### Finding the pressure that gives Ag (fcc) a chosen entropy at 298 K

Sought: the pressure at which Ag (fcc) has an entropy at 298 K of 37.1 J/(K·mol of atoms), within 0.2 J/(K·mol of atoms). Calculations with PET-OMAD-S in UPET. Only the settings 0, 3, 6 and 9 GPa are available for runs.

The first run, at 6 GPa, gives 38.3 J/(K·mol of atoms). Too high, direction unknown from one run. Second run at 9 GPa gives 37.1 J/(K·mol of atoms). That matches 37.1 J/(K·mol of atoms) within tolerance, and the search stops here, after two runs.